The volume per atom of 15 crystals that contain arsenic is calculated one candidate at a time, with MACE-MPA-0 in MACE, until one comes within 0.800 Å³ of 15.144 Å³. Known values of the mean atomic mass for all candidates are given in the table.

```
candidate          mean atomic mass (u)
Ga2In4As3P3 (Cm)                  76.37
Ca4BiAs (I4mm)                    74.04
BaAgAs (P6_3/mmc)                106.71
Cs4CdAsP (R3m)                   107.14
InBAsP (Pmn2_1)                   57.88
In6As5N (P3m1)                    89.79
Cd4As2Se (P-6m2)                  96.92
AlInAsP (Pm)                      61.92
NaMgAs (P4/nmm)                   40.74
In2SbAs (Pmn2_1)                 106.58
Ti4AlAsC2 (P-6m2)                 39.67
GeAs (P4/mmm)                     73.78
GdAs (P6_3/mmc)                  116.09
TaMoAs4 (P2/m)                    96.10
CaBiAsO6 (P312)                   46.66
```

Among crystals that contain arsenic, earlier calculations indicate that those with a higher mean atomic mass generally also have a larger volume per atom, and the selection was made on this basis.

Starting with Cs4CdAsP, the calculated value is 47.579 Å³. This result is too high, so a crystal with a lower mean atomic mass is taken next: Ti4AlAsC2, with 39.67 u. It gives 13.524 Å³. A linear estimate based on the two most recent results suggests a mean atomic mass near 42.88 u. Calculated next is NaMgAs, the nearest remaining at 40.74 u, giving 23.258 Å³. Within the set of candidates, the search produced no match. According to the results and the rule governing the search, a mean atomic mass between 39.67 u and 40.74 u would be required. No untried candidate has a value in this interval. The result closest to it was 13.524 Å³, for Ti4AlAsC2.